## Finding the pressure that gives MgGeO3 (C2/c) the lattice parameter b we want

You wanted to know at which pressure MgGeO3 (C2/c) has a lattice parameter b of 9.0077 Å, to within 0.0090 Å. I ran PBE in GPAW at several settings to find out. Runs are possible at 0, 1.5, 3, 4.5 and 6 GPa and at no setting in between.

I started at 1.5 GPa, which gave 9.0321 Å.

With the current value too high, and given that pressure usually shortens the lattice parameters, the sensible next step was 3 GPa. It produced 8.9856 Å.

Neither of the adjacent settings 1.5 GPa and 3 GPa gets within the tolerance, although 9.0077 Å lies between what they give. The best of them is 3 GPa, with 8.9856 Å. By linear interpolation the target would be reached at about 2.3 GPa, which is not one of the available settings.